Locating a prescribed density within crystals of two elements

Among 10 crystals of two elements, the search looks for a density of 8.98 g/cm³, allowing 0.30 g/cm³. Each candidate is calculated separately with PBE in VASP. The candidates and their known mean atomic masses:

| candidate | mean atomic mass (u) |
|---|---|
| ZnTl2 (P4/nmm) | 158 |
| YN (P6_3/mmc) | 51 |
| YbSe2 (fluorite) | 110 |
| AgAs (rock salt) | 91 |
| B6N (P-6m2) | 11 |
| NdHf (I4/mmm) | 161 |
| Na2Pd (CdI2 type) | 51 |
| HfAu (P4/nmm) | 188 |
| CO2 (I-42d) | 15 |
| Nb2As3 (P-3m1) | 82 |

Earlier results for crystals of two elements show that those with a higher mean atomic mass mostly have a higher density. This guides the choice of candidates.

Run 1: CO2, with a density of 3.10 g/cm³. Too low. A crystal with a higher mean atomic mass is chosen, YbSe2 (110 u), and gives 6.67 g/cm³. A straight line through the last two results puts the target at a mean atomic mass of about 171 u. Of the remaining candidates, NdHf comes nearest (161 u) and gives 8.86 g/cm³. This crystal is the one sought, and the search stops after three runs.